We look for a band gap of 1.11 eV, within 0.20 eV, among 10 crystals that contain aluminium. Each candidate gets its own HSEsol calculation in the unnamed code. Before these calculations, the structures had been relaxed with rVV10.

Already known for all candidates is the mean atomic mass, listed here:

```
candidate          mean atomic mass (u)
Al2B2SbN3 (P-6m2)                 29.92
Al2Ge2O5 (P-3m1)                  31.02
AlB2As3 (Amm2)                    45.56
AlBP2 (P3m1)                      24.93
AlB2N3 (Amm2)                     15.10
AlBAs2 (P3m1)                     46.91
AlB2P3 (Amm2)                     23.59
AlBN2 (P-6m2)                     16.45
AlB2N3 (C2/m)                     15.10
AlB2Sb3 (Amm2)                    68.98
```

We rely on a trend seen in crystals that contain aluminium. There, the band gap is mostly smaller when the mean atomic mass is higher. The trend applies only to crystals that contain aluminium. AlB2N3 (C2/m) is calculated first and gives 4.16 eV. Above target. We move to a higher mean atomic mass and calculate AlB2As3, at 45.56 u. This gives 1.17 eV. Its result lies within the tolerance of the target value, 1.11 eV. This crystal is the one sought.